This search asks which of 11 crystals that contain iridium reaches a density of states near the Fermi level of 0.94 states/eV per atom, with a tolerance of 0.04 states/eV per atom. The calculations use PBEsol in FLEUR and treat the candidates one by one.

For each candidate the mean atomic mass is known in advance, as the following table shows.

| candidate | structure | mean atomic mass (u) |
|---|---|---|
| Cu2PtIr | R3m | 128.6 |
| Pd3Pt2IrSi3 | Pm | 109.5 |
| Ni2PdIrSi4 | Pm | 66.0 |
| IrRu | P4/mmm | 146.6 |
| AlGaIrRu | P4mm | 97.5 |
| RhIr | P-3m1 | 147.6 |
| LaIr2Si2 | I4/mmm | 115.9 |
| Li3Zr2Ir3B | R3m | 87.9 |
| CaIr2O6 | P-31m | 57.8 |
| Mn3Ir | P6_3/mmc | 89.3 |
| Zr2Ir | I4/mcm | 124.9 |

For crystals that contain iridium, earlier results suggest that a higher mean atomic mass usually goes together with a higher density of states near the Fermi level. This gives us a useful hint about which candidate to try next.

We begin with Li3Zr2Ir3B, whose density of states near the Fermi level comes out as 0.58 states/eV per atom. That falls short of the target, so we move to a higher mean atomic mass and calculate LaIr2Si2 (115.9 u). The result is 0.39 states/eV per atom. Contrary to the rule, LaIr2Si2 takes us further from the target. Clearly the mean atomic mass alone does not decide the outcome, so we carry on. Since the result is too low, the next candidate should have a higher mean atomic mass. RhIr, at 147.6 u, gives 1.42 states/eV per atom. From a linear estimate based on the last two results, the target lies at a mean atomic mass of about 132.8 u. Among those left, Cu2PtIr is nearest (128.6 u) and gives 0.93 states/eV per atom. Since this result falls within the tolerance, we have found the crystal that matches 0.94 states/eV per atom, after four runs.